# Target mean nearest-neighbour distance of CoAgO2 (P6_3/mmc) and the biaxial strain in the (0001) plane that yields it

Calculations with r2SCAN in the unnamed code determine at which biaxial strain in the (0001) plane the mean nearest-neighbour distance of CoAgO2 (P6_3/mmc) comes to 1.9703 Å within 0.0009 Å. The available settings are limited to 0, +0.75, +1.5 and +2.25 %.

The search begins at 0 %, which gives 1.9593 Å. So far the result is too low. From physics, stretching a crystal usually moves its atoms apart. This points to +0.75 %, and the run gives 1.9636 Å.

A linear estimate from the last two runs places the target near +1.92 %. We run the closest available setting, +2.25 %, and obtain 1.9724 Å. Since the results at +0.75 % and +2.25 % bracket the target, we calculate at +1.5 % in between and obtain 1.9679 Å. Between +1.5 % and +2.25 %, two adjacent settings, the result passes the target of 1.9703 Å, but neither run lands within the tolerance. We report +2.25 % as the closest, with 1.9724 Å. Linear interpolation places the target at about +1.90 %.